Goal: find, among 10 crystals that contain silicon, a crystal whose density is within 0.200 g/cm³ of 4.187 g/cm³. The density of each candidate is calculated separately with PBEsol in SIESTA. The mean atomic mass of each candidate is already known and listed below.

| candidate | structure | mean atomic mass (u) |
|---|---|---|
| Ti2V2Si3Ge | Pm | 44 |
| Ca2Si | Pnma | 36 |
| Pd4SiGe3 | Pm | 84 |
| Si2Ge3Sn | Cm | 65 |
| SiGe2Sn4Pb | Pm | 107 |
| ScTiSi | P4/nmm | 40 |
| SiPbC2 | R3m | 65 |
| TiSiO4 | Cmmm | 23 |
| Ti2NbVSi4 | Pmm2 | 44 |
| CaCuSi | P-62m | 44 |

Earlier results show a trend for crystals that contain silicon. Those whose mean atomic mass is higher mostly have a higher density, and this guides the selection.

For Pd4SiGe3, the first candidate, the density comes out at 8.873 g/cm³. The result exceeds the target. Moving to a lower mean atomic mass, we take TiSiO4 (23 u), which gives 4.230 g/cm³. With this result the crystal in question is found, after two runs.